The question is simple to state: what biaxial strain in the (001) plane gives GaInAsP (P-4m2) a maximum zone-centre phonon frequency without LO shift of 353 cm⁻¹, to within 1 cm⁻¹? Calculations with GFN1-xTB in tblite provide the answer. For this question, I am limited to -0.75, 0, +0.75 and +1.5 %.

The first run, at 0 %, gives 348 cm⁻¹. This falls short of the target. To learn which way the value moves, I need a second run, and at +1.5 % I get 343 cm⁻¹.

Since the last step took me further from the target, the next run is at -0.75 %, on the other side. It yields 353 cm⁻¹. That meets the tolerance, and the search is complete.